## Finding a crystal with a target longitudinal speed of sound among crystals of space group P-4m2

Using UPET with PET-OMat-S, we calculate the longitudinal speed of sound of 9 crystals of space group P-4m2 one by one until one comes to 5.4 km/s, within 0.2 km/s. The known mean atomic mass of all candidates is listed in the following table.

| candidate | mean atomic mass (u) |
|---|---|
| In2SbP | 96 |
| MnFeNi3Pd3 | 76 |
| Li2FeCoAs2 | 46 |
| Zn3HgSe4 | 89 |
| Al2CO | 20 |
| SiC3 | 16 |
| Cd2TeS | 96 |
| Al2AsP | 40 |
| ZnSnN2 | 53 |

Earlier results for crystals of space group P-4m2 show that those with a higher mean atomic mass mostly have a lower longitudinal speed of sound. This guides the choice of candidates.

The first candidate is Zn3HgSe4, and its longitudinal speed of sound comes out as 3.8 km/s. Since the value is below the target, we turn to ZnSnN2, with a lower mean atomic mass of 53 u. It returns 5.9 km/s. Since the value is above the target, we turn to MnFeNi3Pd3, with a higher mean atomic mass of 76 u. It returns 5.1 km/s. Status: no match found. The rule guiding the search, together with the results so far, puts the required mean atomic mass between 53 u and 76 u. None of the candidates not yet computed lies there. Closest result: MnFeNi3Pd3, with 5.1 km/s.